We search 10 crystals that contain indium for a heat capacity at 300 K of 23.1 J/(K·mol of atoms) within 0.1 J/(K·mol of atoms), running PBEsol in VASP 6.6.1 for one candidate after another.

The mean nearest-neighbour distance of each candidate is known from earlier calculations:

```
candidate  structure  mean nearest-neighbour distance (Å)
InPd       CsCl type                               2.8135
In3BSb4        P-43m                               2.5244
In2CdTe4         I-4                               2.8092
InBSbN           R3m                               1.8873
AlGaInAs3       Imm2                               2.4913
ScInPd2      Heusler                               2.8091
YInAu2       Heusler                               2.9800
AlIn2AsP2      I-4m2                               2.4839
Al2InAs3        Imm2                               2.4816
Ga2InP3         P3m1                               2.3798
```

Among crystals that contain indium, a larger mean nearest-neighbour distance has mostly gone with a higher heat capacity at 300 K in earlier results. The search uses this to pick candidates.

1. Starting with YInAu2, we obtain a heat capacity at 300 K of 25.5 J/(K·mol of atoms).
2. That is too high, so a crystal with a smaller mean nearest-neighbour distance comes next: In3BSb4, with a mean nearest-neighbour distance of 2.5244 Å. It gives 23.5 J/(K·mol of atoms).
3. A linear estimate from the last two results points to a mean nearest-neighbour distance near 2.4333 Å. The closest remaining candidate is Al2InAs3, at 2.4816 Å, with a result of 22.7 J/(K·mol of atoms).
4. Too low. The next candidate, AlGaInAs3, has a larger mean nearest-neighbour distance of 2.4913 Å and gives 23.1 J/(K·mol of atoms).

The search therefore ends here, with this crystal as the one sought.